Dependence of the pressure of ZnS (zinc blende) on volume per atom

The question is which volume per atom brings the pressure of ZnS (zinc blende) to 2.3 GPa, within 0.3 GPa. It is answered by BLYP calculations carried out with the unnamed plane-wave code. Runs are available at 19.332, 19.727, 20.516 and 20.911 Å³ and at no intermediate or further settings.

The run at 19.332 Å³ is the first and gives 7.2 GPa.
The result so far is too high. Since a smaller volume means a higher pressure, the next run used 19.727 Å³, which gave 5.4 GPa.
From the last two runs, a linear estimate gives roughly 20.41 Å³. The next run is therefore at 20.516 Å³, the nearest possible setting, and gives 2.4 GPa.
The result is within the tolerance, which ends the search. In total, three runs were needed.